We look for the strain along [11-20] under uniaxial stress at which the uniaxial stress of Si7SnC8 (P3m1) reaches 9.25 GPa within 1.00 GPa, and answer this with PBE calculations in VASP. Only the settings -3, -1.5, +1.5 and +3 % are open to calculation.

The search begins at +1.5 %, where the result is 5.85 GPa. So far the result is too low, and more stretching needs more tensile stress. The search therefore continues with +3 % and obtains 11.21 GPa. The search ends without a match. Between +1.5 % and +3 % the results pass 9.25 GPa, but neither is close enough. The best of them is +3 %, which gives 11.21 GPa. Interpolating linearly between the two results gives roughly +2.5 % for the target.